This search asks which of 14 crystals that contain antimony has a maximum zone-centre phonon frequency without LO shift of 176.8 cm⁻¹ to within 20.0 cm⁻¹. Candidates are calculated one by one with PET-OMat-S, using UPET. The mean atomic mass is already known for every candidate and is listed below.

```
candidate,structure,mean atomic mass (u)
GaAg3Au3Sb,R3m,138.25
Al4SbAs3,Amm2,56.81
Cu3Sb2,Pn-3m,86.83
AlIn2SbN2,P3m1,67.73
Ga7Sb3P4,R3m,69.80
La2BeSb2S,P-6m2,93.74
ScGaSb2,C222_1,89.55
LaZnAuSb2,P3m1,128.96
BaHfBiSb,R3m,161.64
FeSb,P6/mmm,88.80
InNi2Sb,Pmma,88.49
LiCu2Sb2,I4/mmm,75.51
NbMnSb2,P-3m1,97.84
Mn3Ga2Co6Sb,P-3m1,64.97
```

In earlier results for crystals that contain antimony, a higher mean atomic mass usually came with a lower maximum zone-centre phonon frequency without LO shift. The search makes use of this.

For NbMnSb2, the first candidate, the maximum zone-centre phonon frequency without LO shift is 214.1 cm⁻¹.

The result is above the target. Next is LaZnAuSb2, with a higher mean atomic mass of 128.96 u, which gives 166.7 cm⁻¹.

The search ends here, since this crystal is the one sought.